### Which biaxial strain in the (110) plane gives TiN (rock salt) the Drude plasma energy we want?

Using PBEsol in VASP, I look for the biaxial strain in the (110) plane at which the Drude plasma energy of TiN (rock salt) equals 7.838 eV, within 0.007 eV. Runs are available at -0.5, 0, +0.5 and +1 % and at no other setting.

I begin with 0 %, which yields 7.873 eV. The value is above the target. With a single run I cannot tell the direction, so I try +0.5 % next and get 7.838 eV. This meets the target of 7.838 eV within the tolerance, and the search stops.